The question is which of 10 crystals of space group Cmce has a density of 7.98 g/cm³, within 0.40 g/cm³. The density is calculated for one candidate at a time with PBE in VASP. Known in advance, the mean atomic mass of the candidates is shown below.

```
candidate  mean atomic mass (u)
Ru                       101.07
C                         12.01
Mn                        54.94
O                         16.00
Hf                       178.49
F                         19.00
ZrPb2O4                   81.37
W                        183.84
SnO                       67.35
PbO2                      79.73
```

Guiding the choice is a trend seen in earlier results for crystals of space group Cmce, where a higher mean atomic mass mostly goes with a higher density.

1. The search opens with F, which gives 1.93 g/cm³.
2. With the result too low, ZrPb2O4 is chosen for its higher mean atomic mass of 81.37 u. It yields 8.37 g/cm³.

Its value matches the target of 7.98 g/cm³ within the tolerance, so the search ends here.